# Finding the strain along [100] under uniaxial stress at which Ni3PtSi3Ge (Pm) reaches a target density

In this protocol the strain along [100] under uniaxial stress is varied until the density of Ni3PtSi3Ge (Pm), calculated with PBEsol in Quantum ESPRESSO, matches 8.421 g/cm³ within 0.006 g/cm³. The setup permits computations at -3, -1.5, 0, +1.5 and +3 %, and no further settings are included in the series.

At +1.5 %, the starting point of the search, the result is 8.435 g/cm³.

As the current result is too high and stretching a crystal usually lowers its density, the search continues on the side this indicates, with +3 %. That run gives 8.404 g/cm³. No setting reaches the target of 8.421 g/cm³ within the tolerance. The results for the neighbouring settings +1.5 % and +3 % lie on either side of it, and +1.5 %, with 8.435 g/cm³, is the closer one. A straight line through both results crosses the target at approximately +2.2 %.